We run MACE with MACE-MPA-0 on TaNb3C4 (Pmmm) and change the strain along [001] under uniaxial stress until the volume per atom lands on 11.328 Å³, within 0.010 Å³. Here the calculations cover -1.5, 0, +1.5 and +3 % and no other settings.

Running first at 0 %, we get 11.370 Å³. Right now we are too high. Here the physics helps: stretching a crystal usually gives it more volume. That points us to -1.5 %, which gives 11.300 Å³. Here the search runs out of settings. 11.328 Å³ sits between what -1.5 % and 0 % give, and those two are neighbours, but each falls outside the tolerance. The best we have is -1.5 % at 11.300 Å³. A straight line between their results crosses 11.328 Å³ near -0.9 %.